A crystal with a maximum atomic spin moment of 0.79 μB (tolerance 0.10 μB) is sought among 13 crystals that contain oxygen. Each candidate is calculated in turn, using PBE in GPAW.

The mean nearest-neighbour distance of each candidate, taken from earlier calculations, is listed below.

```
candidate          structure  mean nearest-neighbour distance (Å)
VFeO4                   Cmcm                               1.7676
YCr2BiO6                  R3                               2.0847
V2MnCdO7                  C2                               1.8045
SrNbCrPbO6             F-43m                               2.1530
KTiSO                   Pmm2                               2.2347
CdCu2O3                 P3m1                               2.0104
La2AlNiO6               C2/m                               2.0046
TaMoO4                  Cmmm                               2.0286
MnCO3                   R-3c                               1.4803
SrVO3       cubic perovskite                               2.0965
LaCr2BO6                 R32                               1.7578
Sr2MnSnO6              P-3m1                               2.0853
Sr2TiRuO6             P4/mmm                               2.1197
```

Earlier results for crystals that contain oxygen show that those with a larger mean nearest-neighbour distance mostly have a smaller maximum atomic spin moment. This trend, which holds for crystals that contain oxygen, was used to guide the choice. The first candidate is Sr2MnSnO6. Its maximum atomic spin moment comes out as 2.73 μB. To bring the value down, KTiSO is calculated (mean nearest-neighbour distance 2.2347 Å, larger): 0.71 μB. With this result the search ends, since this crystal is the one being looked for.